Which pressure gives GeSe2 (I-42d) the change in volume per atom we want?

At which pressure does the change in volume per atom of GeSe2 (I-42d) reach -20.27 %, within 0.60 %? I answer this with r2SCAN calculations in the unnamed code. Keep in mind that the calculations cover just 2, 4, 6 and 8 GPa. Values in between were not computed.

I begin with 6 GPa, which yields -17.80 %. Too high, but from one point I do not know which way to move. A second run at 8 GPa gives -20.59 %. The target is met at 8 GPa with -20.59 %, and I stop after two runs. An interpolation between the runs gives about 7.77 GPa for exactly -20.27 %.